Aim: find which of 9 crystals that contain carbon has an effective hole mass of 3.1 mₑ, within 0.1 mₑ. The effective hole mass is calculated with HSE06+D3 in VASP, one candidate at a time. For each candidate, earlier calculations provide the band gap. These values are listed below.

```
candidate  structure  band gap (eV)
PH2C8SF3         P-1            2.3
H4CN2O       P-42_1m            6.7
H3C4S2NO         P-1            2.0
CO2             Pbcn            8.3
AgCN            P6mm            3.4
H4SeCN2       Pmc2_1            4.0
Te2C        P4_2/mnm            1.7
TeH27C17         P-1            2.7
H3C5          P2_1/c            3.3
```

Earlier data on crystals that contain carbon: band gap and effective hole mass mostly rise together. So a larger band gap points to a larger effective hole mass. This guides the selection. H3C4S2NO is calculated first. The effective hole mass is 0.9 mₑ. The result is too low. Next is a crystal with a larger band gap: H4CN2O, with 6.7 eV. It gives 4.7 mₑ. A linear estimate places the target near a band gap of 4.7 eV. The next candidate is H4SeCN2 (4.0 eV), the closest of those remaining, with a result of 1.1 mₑ. Status after three runs: no crystal found. The wanted band gap lies between 4.0 eV and 6.7 eV, according to the data and the search rule. No candidate left to try has a band gap in this window. The closest result came from H4CN2O (4.7 mₑ).